This section determines, by PBE calculations in VASP 6.6.1, the share of Al replaced by Ga that brings the mean nearest-neighbour distance of Al2O3 (R-3) to 1.867 Å within 0.004 Å. The set of permitted settings is restricted to 0, 25, 50, 75 and 100 %.

The search begins at 50 %, where the value obtained is 1.893 Å. Too high. With one point the direction is undetermined, so the next run is at 0 %: 1.865 Å.

The tolerance is met, and no further runs are needed. The search took two runs. Linear interpolation between the runs places the exact value of 1.867 Å at about 3.6 %.